### Search over biaxial strain in the (001) plane for a set volume per atom of AlGaO3 (Cm)

The question is which biaxial strain in the (001) plane brings the volume per atom of AlGaO3 (Cm) to 10.23 Å³, within 0.02 Å³. Calculations with PBEsol in VASP 6.6.1 answer it. The set of possible settings is limited to -1.5, -0.75, 0, +0.75 and +1.5 %.

The search starts at 0 %. The result is 10.00 Å³. So far the result is too low. Since stretching a crystal usually gives it more volume, the next setting is +1.5 %. It gave 10.22 Å³. The result lies within the tolerance. No further runs are needed.